A sequence of runs with PBE in VASP is carried out to identify the biaxial strain in the (001) plane at which the in-plane stress of ZnCdO2 (Cm) equals 1.2 GPa within 0.2 GPa. The settings considered here are restricted to -1.5, -0.75, +0.75 and +1.5 %.

The search is begun at −1.5 %, where −1.8 GPa is found. It is known that more stretching needs more tensile stress. With the current value too low, the calculation was therefore repeated at +0.75 %, which yielded 0.9 GPa. The change was in the correct direction but insufficient. A run further on, at +1.5 %, yields 1.7 GPa. The search therefore ends without a suitable setting. Although 1.2 GPa is bracketed by the results for +0.75 % and +1.5 %, neither is close enough. +0.75 % comes nearest, giving 0.9 GPa. By linear interpolation, the target would be reached at about +1.03 %.